Using PBE in VASP, we look for the biaxial strain in the (0001) plane at which In3Te2S (P-3m1) reaches a volume per atom of 28.234 Å³, allowing 0.030 Å³ either way. The available settings are -1.5, -0.75, 0, +0.75 and +1.5 %, and no others can be run.

Starting at +0.75 %, we get 28.562 Å³. Given that stretching a crystal usually gives it more volume, and with the last value too high, the search moves on to 0 %. That run gives 28.410 Å³. A linear estimate from the last two runs gives about -0.87 %. The nearest setting we can use is -0.75 %, and it gives 28.236 Å³. With that, the result is inside the tolerance and no further runs are needed.